**Which of the crystals that contain cadmium meets a set effective electron mass**

We search 14 crystals that contain cadmium for one with an effective electron mass of 0.18 mₑ, within 0.02 mₑ, computing candidates one by one with PBE in SIESTA. Structural relaxation was done separately, with PBEsol.

Earlier calculations give the minimum direct gap of each candidate, listed below.

```
candidate             minimum direct gap (eV)
Zn2In2CdO6 (R3m)                         0.33
Zn2Ga2CdO6 (R3m)                         0.32
In2CdS4 (spinel)                         1.51
CsLaCdN2 (Cmc2_1)                        1.06
Cd4HgTe5 (P3m1)                          0.44
La2CdSnO6 (P2_1/c)                       1.37
Cd2SiGeO6 (R3)                           2.15
ZnBeCd4Te4Se2 (P3m1)                     0.52
Ta2ZnCdO7 (Imma)                         2.30
Zn2Al2CdO6 (R3m)                         0.69
In2CdSe4 (Aem2)                          0.84
MgZn2CdO4 (P3m1)                         0.64
MgCdSeS (R3m)                            1.87
Sr2CdWO6 (Fm-3m)                         3.17
```

Guiding the search is a trend seen earlier in crystals that contain cadmium, whose members with a larger minimum direct gap mostly show a larger effective electron mass.

First up is Zn2Al2CdO6: 0.30 mₑ. Too high. Moving to a smaller minimum direct gap, we try ZnBeCd4Te4Se2 (0.52 eV) and get 0.09 mₑ. With the result too low, we turn to MgZn2CdO4, which has a larger minimum direct gap (0.64 eV). Result: 0.18 mₑ. Here the search ends, since this is the crystal that was looked for.